Calculations with PBEsol, run in the unnamed plane-wave code, can tell us at which share of Hf replaced by Zr the lattice parameter c of Hf3AlN (Cmcm) comes to 8.9310 Å, within a tolerance of 0.0060 Å. It helps to keep in mind that the calculations cover just 0, 33.3, 66.7, 83.3 and 100 %, and nothing beyond these settings.

We begin at 66.7 %, which gives 8.8491 Å.

The value is below the target, but from one run we cannot yet tell which way the setting should change. A second run at 33.3 % gives 8.8374 Å.

Moving in that direction did not help, so we try 83.3 % on the opposite side and obtain 8.8912 Å.

The direction was right and the step too small. At 100 %, further along, the result is 8.9331 Å.

The target of 8.9310 Å has now been reached closely enough, and the search finishes after four runs.

An interpolation between the runs suggests that the value would be exactly 8.9310 Å at about 99.2 %.